A search through films that contain silicon for a wanted electron affinity

This part of the report searches 8 films that contain silicon for one with an electron affinity of 3.43 eV, within 0.07 eV, and the electron affinity of each candidate is calculated in turn with PBE in Quantum ESPRESSO 7.5.

Earlier calculations provide the band gap of all the candidates, and these values are collected in the following table.

```
candidate,crystal structure,film,band gap (eV)
Si5Sn(11-20),P3m1,"6.0 Å, H-capped",1.5
LiSiNO(100),Pca2_1,7.9 Å,3.5
SiSn(11-20),P3m1,"4.3 Å, H-capped",1.8
Si5Ge2C(100),I-4,13.2 Å,0.4
Cd2Si2SbAs3(11-20),–,"8 Å, Sb at the surface",0.3
HfTiSi2C4(11-20),P3m1,8.1 Å,1.0
Sc2TiSiO7(010),Cm,13.1 Å,3.7
Li2CdSiGe2(11-20),R3m,4.3 Å,0.5
```

The choice of candidates was guided by earlier results for films that contain silicon, which show that those with a larger band gap mostly have a smaller electron affinity. Starting with Cd2Si2SbAs3(11-20), the electron affinity comes out as 4.42 eV. The value is above the target, so the search moves to a candidate with a larger band gap. This is SiSn(11-20), whose band gap is 1.8 eV, and it gives 3.25 eV. The last two results give a straight line that reaches the target at a band gap of roughly 1.6 eV, and Si5Sn(11-20), whose band gap of 1.5 eV is nearest among those left, gives 3.38 eV. That is within the tolerance, which identifies this crystal as the one being searched for.